At which pressure does the lattice parameter c of GeSnC14 (P-4m2) come to 3.8895 Å, within 0.0030 Å? I used PET-OMAD-S calculations in UPET to find out. Calculations are possible at 0, 4, 8 and 16 GPa only, and at no other setting.

My first run was at 0 GPa, and the result is 3.9225 Å. The current value is too high. From physics, pressure usually shortens the lattice parameters. The next setting is therefore 8 GPa, and there the value is 3.8905 Å. I accepted this value, since it lies within the tolerance, and made no further runs.